For W3MoSe5S3 (P3m1), which strain along [11-20] under uniaxial stress brings the density to 8.691 g/cm³, within 0.010 g/cm³? We calculate it with GFN1-xTB, using tblite. Only -3, -2, -1 and 0 % are possible settings for a run here.

At 0 % the result is 8.622 g/cm³. So far the result is too low. The physics helps here: stretching a crystal usually lowers its density. Following that, we run -1 % and obtain 8.685 g/cm³. That is within the tolerance, so the search stops here.